**Finding the strain along [001] under uniaxial stress at which B3BiO6 (C2) reaches a target volume per atom**

Target: a volume per atom of 11.528 Å³ ± 0.020 Å³ for B3BiO6 (C2). Runs with PBEsol in the unnamed code vary the strain along [001] under uniaxial stress until the target is met. Runs are possible only at -2.4, -1.6, -0.8 and 0 %.

A run at 0 % opens the search with 11.652 Å³. The value so far is too high. Since stretching a crystal usually gives it more volume, the next run uses -1.6 %. It gives 11.414 Å³. By a straight line through the two latest runs, the target falls at about -0.83 %. The closest setting, -0.8 %, yields 11.523 Å³. With this result inside the tolerance, the search ends. It takes three runs in all.